Task: among 13 crystals that contain zinc, find one with a band gap of 0.9 eV, within 0.1 eV. Each candidate is calculated separately with PBE+D3(BJ) in CP2K.

Earlier calculations give the mean nearest-neighbour distance of each candidate, listed in the table below.

\begin{tabular}{lrr}
\hline
candidate & structure & mean nearest-neighbour distance (Å) \\
\hline
Zn3CdTeS3 & Pmm2 & 2.419 \\
ZnS & NiAs type & 2.534 \\
Cs2ZnSeSO6 & R3m & 1.973 \\
ZnCdNCl & P3m1 & 2.119 \\
Cu2ZnSnSe4 & I-4 & 2.441 \\
ZnCdTeSe & P-4m2 & 2.603 \\
ZnO & zinc blende & 1.991 \\
Zn4Te2SeS & Pm & 2.447 \\
ZnAlCuBi2 & Pmmm & 2.724 \\
ZnTe & P6\_422 & 2.680 \\
ZnAlCuSb2 & Pmmm & 2.662 \\
MgZnO2 & P3m1 & 1.990 \\
Li2ZnGeO4 & C2/m & 1.985 \\
\hline
\end{tabular}

For crystals that contain zinc, the mean nearest-neighbour distance and the band gap mostly move in opposite directions in earlier results, with a larger mean nearest-neighbour distance going with a smaller band gap. The choice below follows this.

1. First, ZnAlCuSb2 is calculated, giving 0.0 eV.
2. Too low. A smaller mean nearest-neighbour distance is needed, so Zn3CdTeS3 (2.419 Å) is next, giving 0.9 eV.

This crystal matches the target of 0.9 eV within the tolerance, so it is the one we were looking for.